# A crystal with a chosen electron affinity among films that contain selenium

The goal here is to find, among 10 films that contain selenium, one with an electron affinity of 4.20 eV, within 0.04 eV. Candidates were calculated one after another with RPBE in GPAW. The crystal structures were relaxed beforehand with PBE, a different method from the one used for the values here.

For reference, here is the band gap of every candidate, taken from previous calculations.

\begin{tabular}{lrrr}
\hline
candidate & crystal structure & film & band gap (eV) \\
\hline
Ge3TeSeS(010) & Cm & 8.0 Å & 1.0 \\
Pb2TeSe(11-20) & R-3m & 4.5 Å & 1.4 \\
Zn2SeS(11-20) & P3m1 & 7.9 Å & 2.4 \\
Pb2SeS(11-20) & R-3m & 8.6 Å & 1.4 \\
Cs3Na6B3Se2O7(100) & – & 9 Å, Se at the surface & 1.7 \\
InCuSeS(11-20) & R3m & 6.0 Å & 0.4 \\
ZnCdSe2(11-20) & R3m & 16.8 Å & 1.3 \\
Ge2Sn2Te3Se(010) & Cm & 6.5 Å & 0.8 \\
HgCdSe2(11-20) & P3m1 & 6.6 Å & 1.4 \\
HgSe(110) & zinc blende & 4.4 Å & 1.3 \\
\hline
\end{tabular}

Earlier data on films that contain selenium point the way here. Those with a larger band gap mostly show a smaller electron affinity.

A first calculation for Cs3Na6B3Se2O7(100) yields an electron affinity of 1.53 eV.

That is too low, so a crystal with a smaller band gap comes next: InCuSeS(11-20), with a band gap of 0.4 eV. It gives 4.19 eV.

The search is finished: this is the crystal that was sought, found after two runs.